Problem: at which biaxial strain in the (001) plane does the band gap of Si2GeN4 (Cc) reach 3.09 eV, within 0.03 eV? Calculations with PBEsol in VASP 6.6.1 answer this. Only the following settings are available: -2, -1, 0, +1 and +2 %.

Run one is made at 0 % and gives 3.26 eV. That is too high, and one run alone does not show which way to go, so a second run is made at +1 %. It gives 3.09 eV. This is within the tolerance, so the search ends here.